## A search of crystals of space group C2 for a specified mean nearest-neighbour distance

We sought, among 9 crystals of space group C2, a crystal with a mean nearest-neighbour distance of 1.670 Å to within 0.040 Å. Candidates were calculated one after another with r2SCAN using the unnamed code. The known values of the mean atomic mass for the candidates are given in the following table.

```
candidate    mean atomic mass (u)
YScSi2O7                    27.46
Sc4AlGaN6                   30.05
AgAuPb3                    185.29
NbW2CN2                     83.44
Si2CO6                      18.24
ZnCd5Se6                    91.77
GaAg2BSe2S2                 64.79
Zr2Hf4C5N                   80.87
Ti3TaSi6Ge2                 53.19
```

The choice of candidates was guided by earlier results for crystals of space group C2, in which a higher mean atomic mass mostly goes with a larger mean nearest-neighbour distance.

We began with NbW2CN2, for which the mean nearest-neighbour distance is 2.192 Å. As the result exceeds the target, we turned to a crystal with a lower mean atomic mass, namely YScSi2O7 (27.46 u), which yields 1.724 Å. A straight line through the two most recent results meets the target at a mean atomic mass near 21.00 u. The nearest remaining candidate, Si2CO6 with 18.24 u, gives 1.481 Å. With the target set at 1.670 Å, the search did not yield a matching crystal. The rule applied throughout, together with the results obtained, constrains the mean atomic mass of the wanted crystal to lie between 18.24 u and 27.46 u. None of the candidates not yet examined falls in this window, and the best approximation remains YScSi2O7, with 1.724 Å.